# Finding a chosen density of states near the Fermi level among crystals of space group P6_3mc

Goal: among 10 crystals of space group P6_3mc, find one with a density of states near the Fermi level of 0.333 states/eV per atom (tolerance 0.030 states/eV per atom). Each candidate is calculated separately in GPAW at the LDA level. For each candidate the table gives the mean atomic mass, which is known beforehand.

| candidate | mean atomic mass (u) |
|---|---|
| TiRuWC | 86 |
| TiVWC | 74 |
| TiAlWC | 68 |
| Ge3C | 57 |
| MoC | 54 |
| NbSiC2 | 36 |
| TiC | 30 |
| NbSeS | 68 |
| WC | 98 |
| TiS2 | 37 |

Guide for the choice: in earlier results for crystals of space group P6_3mc, mean atomic mass and density of states near the Fermi level mostly rise together. Run 1 is TiC. Result: 0.126 states/eV per atom. To bring the value up, MoC is chosen (mean atomic mass 54 u, higher). Result: 0.417 states/eV per atom. To bring the value down, TiS2 is chosen (mean atomic mass 37 u, lower). Result: 0.232 states/eV per atom. Search ends without a match. From the results so far and the rule guiding the search, the wanted crystal should have a mean atomic mass between 37 u and 54 u, but none of the untried candidates falls in that range. Closest result: MoC, with 0.417 states/eV per atom. Total: three runs.